A search over the share of Ga replaced by Al for the formation energy of Ga2TeSeS (Cc)

The aim of this search is to find the share of Ga replaced by Al at which the formation energy of Ga2TeSeS (Cc) reaches -0.693 eV/atom, within 0.020 eV/atom. The question is answered with r2SCAN calculations in VASP 6.6.1. Runs can be carried out only at 0, 25, 50, 75 and 100 %, so the answer has to be found among these settings.

As a starting point, a run at 50 % yields -0.802 eV/atom. With the value below the target and only one run available, it is not clear in which direction to proceed, so the setting is tried at 0 % as well. This gives -0.660 eV/atom. Since the results at 0 % and 50 % bracket the target, a setting between them, 25 %, is tried next and gives -0.739 eV/atom. No available setting meets the target. The neighbouring settings 0 % and 25 % give results on either side of -0.693 eV/atom, but both lie outside the tolerance. Of the two, 0 % comes closer, with -0.660 eV/atom, and a linear interpolation between them places the target at about 10 %.

The table below lists all of the runs described above, in the order in which they were carried out.

```
share replaced (%)  formation energy (eV/atom)
50                                      -0.802
0                                       -0.660
25                                      -0.739
```